Screening crystals of three elements by degree of spin polarisation near the Fermi level

The aim is to find, among 11 crystals of three elements, a crystal whose degree of spin polarisation near the Fermi level comes to 72 % within 3 %. The degree of spin polarisation near the Fermi level of one candidate at a time is calculated with revTPSS in VASP. The calculations start from crystal structures that had previously been relaxed with r2SCAN. The following table lists the candidates together with their mean atomic masses, which were available beforehand.

| candidate | mean atomic mass (u) |
|---|---|
| Fe3Pd3Pt2 (P-4m2) | 109.6 |
| MnPtGe (P4_2/mmc) | 107.5 |
| Ti3VN4 (Pm-3m) | 31.3 |
| MnCoPt6 (P4/mmm) | 160.5 |
| LaTiO3 (P3m1) | 47.0 |
| Fe3Ni3Pt2 (P-4m2) | 91.7 |
| MnPtAs (P4_2/mmc) | 108.3 |
| Fe3Co2Pd (P-3m1) | 65.3 |
| CuRu2Sn (Heusler) | 96.1 |
| MnPtSb (P4_2/mmc) | 123.9 |
| Fe4Co5Ni (P4/mmm) | 57.7 |

For crystals of three elements, earlier results show that the mean atomic mass and the degree of spin polarisation near the Fermi level mostly move in opposite directions, with a higher mean atomic mass usually meaning a lower degree of spin polarisation near the Fermi level. This pattern guided which candidates were tried.

A first calculation, for MnCoPt6, returns 3 %. Since the value lies below the target, the search moves to a lower mean atomic mass and takes Fe3Ni3Pt2 (91.7 u), which yields 63 %. The value falls short, so Fe3Co2Pd is calculated next, as its mean atomic mass of 65.3 u is lower. This gives 73 %. This crystal is the one that was looked for, and the search stopped here.